Here the share of Ga replaced by In is varied until the lattice parameter a of Ga3AlN4 (Pmc2_1) comes to 3.39 Å, allowing 0.01 Å either way. Each run is a PBE calculation in Quantum ESPRESSO 7.5. The set of settings is fixed at 0, 50, 83.3 and 100 %, and runs outside that set are not possible.

The first run, at 50 %, gives 3.31 Å. The result falls short of the target, but one point gives no direction. A run at 0 % gives 3.20 Å. A straight line through the last two runs reaches the target at about 86 %. The nearest available setting is 83.3 %, which gives 3.39 Å. This result is close enough to 3.39 Å, and the search ends after three runs.